Finding the biaxial strain in its plane that gives TlI (single layer) the wanted ionisation energy

The goal is an ionisation energy of 5.81 eV for TlI (single layer), within 0.02 eV. We change the biaxial strain in its plane and calculate the ionisation energy with r2SCAN, using VASP 6.6.1. Only the settings 0, +1.5, +3 and +4.5 % can be used for the runs.

The search starts at 0 %, with a result of 5.48 eV.

The result of the first run, at an end setting, is too low. This leaves settings on one side only. So +3 % is the next choice. It gives 5.72 eV.

From the last two runs, a straight line points to about +4.1 %. We use +4.5 %, the nearest available setting. The result is 5.82 eV.

We are close enough to 5.81 eV now, so we stop. In total we made three runs.